# Finding the pressure that gives Zn2CdSnO4 (Imm2) a chosen volume per atom

The aim is to find the pressure at which the volume per atom of Zn2CdSnO4 (Imm2) reaches 13.773 Å³, within 0.100 Å³. Calculations with PBE+D3(BJ) in VASP answer this. The available runs cover the settings 0, 2.5, 5 and 7.5 GPa. No other setting can be run.

At 0 GPa, the result is 15.755 Å³. The last result was too high. The correction follows from the fact that pressure lowers the volume per atom. The next run was made at 2.5 GPa. This gave 14.601 Å³. A linear estimate from the last two results points to about 4.3 GPa. The run at 5 GPa, the closest available setting, gives 13.830 Å³. The target was 13.773 Å³, and this result lies within the tolerance. The search therefore ends.